Finding among crystals that contain aluminium a crystal with a target effective hole mass

Out of 10 crystals that contain aluminium, the aim was to find one with an effective hole mass of 2.49 mₑ, allowing 0.09 mₑ. Candidates were calculated one after another with LDA in GPAW 26.7.0. Before these calculations, the crystal structures had been relaxed with PBE. Earlier calculations had given the band gap for every candidate. These values are collected in the following table.

| candidate | structure | band gap (eV) |
|---|---|---|
| Al2GaAs2P | I-4m2 | 1.17 |
| LiAlO2 | P4_12_12 | 4.51 |
| ScAlGa2O6 | Cm | 2.63 |
| Al4Sb2AsP | Fmm2 | 0.80 |
| Al3Ga3AsP5 | P1 | 1.40 |
| AlBSbAs | R3m | 0.71 |
| Al2GaAs2P | P3m1 | 1.11 |
| Al4Sb2AsP | Cm | 0.88 |
| LaYAl2O6 | P-3m1 | 3.32 |
| AlAgTe2 | I-42d | 0.84 |

The choice was guided by earlier results for crystals that contain aluminium: among them, a larger band gap mostly came with a larger effective hole mass.

A first run was made for Al4Sb2AsP (Cm), giving 0.20 mₑ.

Since the value was below the target, the search moved to a larger band gap with LaYAl2O6, at 3.32 eV, which gave 1.68 mₑ.

The last value fell short of the target, so LiAlO2, with its larger band gap of 4.51 eV, was calculated next, giving 2.50 mₑ.

This crystal fell within the tolerance, so the search was complete after three runs.